We ask at which pressure the mean nearest-neighbour distance of RbSrLaTeO6 (F-43m) reaches 2.2078 Å, within 0.0020 Å, and answer this with PET-OMat-S calculations in UPET 0.3.1. Calculations are available only at the following settings: 0, 1.5, 3, 4.5 and 6 GPa.

The search opens with a run at 6 GPa, which gives 2.1866 Å.

The current value is too low, and the physics offers a clear guide here: pressure usually brings the atoms closer together. Following this, the search turns to 3 GPa, where the value is 2.2008 Å.

Fitting a straight line to the last two results gives an estimate of about 1.5 GPa. The nearest available choice is 1.5 GPa, where the calculation returns 2.2085 Å.

With the result now inside the tolerance, the search ends. It required three runs in all.